The question addressed here is which biaxial strain in the (0001) plane gives In4SbAsP2 (R3m) a mean nearest-neighbour distance of 2.6428 Å, to within 0.0008 Å. Runs are carried out with PBE in VASP 6.6.1. The set of permitted settings is limited to -0.8, 0, +0.8 and +1.6 %, and any run must use one of these.

The first run, at 0 %, gives 2.6372 Å. The value so far is too low. Since stretching a crystal usually moves its atoms apart, the next setting lies on the side this indicates, and +0.8 % gives 2.6412 Å.

The last step went the right way but not far enough, so the next run is at +1.6 %, further on. It gives 2.6450 Å. None of the available settings gives a result within tolerance. The nearest is +0.8 %, at 2.6412 Å. The target, 2.6428 Å, lies between the results for the neighbouring settings +0.8 % and +1.6 %, and a straight line between these reaches it at about +1.14 %.

All runs discussed in this section are collected in the table below, in chronological order.

\begin{tabular}{lr}
\hline
strain (\%) & mean nearest-neighbour distance (Å) \\
\hline
0 & 2.6372 \\
0.8 & 2.6412 \\
1.6 & 2.6450 \\
\hline
\end{tabular}